The task is to find the pressure that brings the volume per atom of Ba (bcc) to 51.2 Å³. A deviation of up to 0.8 Å³ is accepted. We use PBEsol in the unnamed code. We can compute results at 0, 1.5, 3 and 4.5 GPa, and at no other setting.

At 0 GPa, the first run yields 58.2 Å³.

The current result is too high. Because pressure lowers the volume per atom, the search turned to 1.5 GPa, which gave 50.8 Å³.

This meets the target of 51.2 Å³ within the tolerance. The search ends after two runs.